Screening crystals that contain gallium by formation energy

I wanted to find, among 10 crystals that contain gallium, one with a formation energy of −0.24 eV/atom give or take 0.04 eV/atom. Each candidate was calculated in turn with r2SCAN in the unnamed code. Here is the mean nearest-neighbour distance for each candidate, taken from earlier calculations:

| candidate | mean nearest-neighbour distance (Å) |
|---|---|
| Nb2GaC (R3m) | 2.3429 |
| AlGa2AsN2 (C222_1) | 2.0343 |
| Ga6SbAs3P2 (P3m1) | 2.4289 |
| Al2GaB2N5 (R3m) | 1.6963 |
| GaCu4Ag2Sn (Amm2) | 2.5993 |
| Al2GaInSb4 (Pmm2) | 2.6837 |
| YGa2In3N6 (P3m1) | 2.2686 |
| GaInAs2 (Amm2) | 2.5085 |
| Li3AlGa2Se3S3 (Cm) | 2.5248 |
| GaSb4As5 (Cm) | 2.5259 |

I chose the next candidate using a trend from earlier results: for crystals that contain gallium, a larger mean nearest-neighbour distance mostly means a higher formation energy.

The first candidate is Al2GaB2N5, and its formation energy comes out as −0.95 eV/atom. That is too low. The next candidate has a larger mean nearest-neighbour distance. It is YGa2In3N6, at 2.2686 Å, and it gives −0.26 eV/atom. So this crystal is the answer, after two runs.